### The maximum zone-centre phonon frequency without LO shift of Cd3Te2Se (P3m1) and the pressure that delivers it

Our target is a maximum zone-centre phonon frequency without LO shift of 182.1 cm⁻¹ for Cd3Te2Se (P3m1), within 2.0 cm⁻¹, and the setting to vary is the pressure. Each run is a PBE+D3 calculation in CP2K. Only certain settings are open to the calculations here, namely 0, 1.5, 3, 4.5 and 6 GPa.

Starting at 6 GPa, we obtain 213.1 cm⁻¹. The search began at an extreme setting, and the result came out too high. That leaves settings on one side only. Trying 4.5 GPa next gives 206.8 cm⁻¹. If the last two results are joined by a straight line, the target lies at about -1.4 GPa. The nearest setting available, 0 GPa, gives 182.8 cm⁻¹. That lies within the tolerance, and no further runs are needed.